Minimum direct gap of ZrSiC2 (P3m1) as a function of biaxial strain in the (0001) plane

Task: find the biaxial strain in the (0001) plane at which ZrSiC2 (P3m1) has a minimum direct gap of 0.674 eV, within 0.020 eV. The runs use r2SCAN in VASP 6.6.1. We can run the calculation at -1.5, -0.75, 0, +0.75 and +1.5 % only.

First run: 0 %. Result: 0.599 eV. This is too low. One run does not show which way to go. So a second run is made at +0.75 %. It gives 0.687 eV.

This meets the target 0.674 eV. No further runs are needed. Between the runs, the value would be exactly 0.674 eV at about +0.639 %.